The question was which of 10 crystals of space group P3m1 has an effective hole mass of 1.551 mₑ, within 0.050 mₑ. I calculated the effective hole mass one candidate at a time with PBE in VASP. The table below collects the minimum direct gap of the candidates from earlier calculations.

```json
[
  {"candidate": "SrLiLaHf3O9", "minimum direct gap (eV)": 3.6},
  {"candidate": "Mg2Cd2HgS5", "minimum direct gap (eV)": 0.7},
  {"candidate": "MgZn2SnO4", "minimum direct gap (eV)": 0.7},
  {"candidate": "Si2GePbO8", "minimum direct gap (eV)": 1.1},
  {"candidate": "ZnCd2HgS4", "minimum direct gap (eV)": 0.6},
  {"candidate": "Ge2SnTe2Se", "minimum direct gap (eV)": 0.5},
  {"candidate": "AlBPN", "minimum direct gap (eV)": 1.3},
  {"candidate": "Zn8Se3S5", "minimum direct gap (eV)": 1.3},
  {"candidate": "ZnPb2S3", "minimum direct gap (eV)": 1.6},
  {"candidate": "Be3Cd3Se2S4", "minimum direct gap (eV)": 1.0}
]
```

To choose, I relied on what earlier results show for crystals of space group P3m1: where the minimum direct gap is larger, the effective hole mass is mostly larger too.

1. I started with AlBPN, which gave 0.396 mₑ.
2. To bring the value up, I chose SrLiLaHf3O9, with a larger minimum direct gap of 3.6 eV, and it gave 1.579 mₑ.

That matches the target of 1.551 mₑ, so the search among the crystals ended here after two runs.